The objective was a formation energy of -0.35 eV/atom, within 0.06 eV/atom, from one of 11 crystals that contain aluminium. Candidates were calculated one after another in VASP with r2SCAN.

Known values of the mean atomic mass for the candidates are tabulated below.

| candidate | structure | mean atomic mass (u) |
|---|---|---|
| YScAl2N4 | P4mm | 30 |
| HfAl2PbO6 | I-42m | 54 |
| AlGaCu2Se4 | I-4 | 67 |
| AlGa3Cu4O8 | C2/m | 39 |
| Al2Ga2SbAs3 | P3m1 | 67 |
| LaZrAl8 | C2/m | 45 |
| Sc6Al3Ga2InN12 | P-1 | 32 |
| LaScAlN3 | P3m1 | 42 |
| Al2Os | Pnma | 81 |
| AlPd8 | I4/mmm | 98 |
| Al3Cu3Ir2 | C2/m | 82 |

For crystals that contain aluminium, earlier results indicated that the formation energy was mostly higher where the mean atomic mass was higher. The search made use of this.

The first candidate was HfAl2PbO6, with a formation energy of -2.86 eV/atom. To bring the value up, a higher mean atomic mass was needed. AlPd8, at 98 u, was calculated and returned -0.31 eV/atom. This crystal matched the requirement, and the search ended after two runs.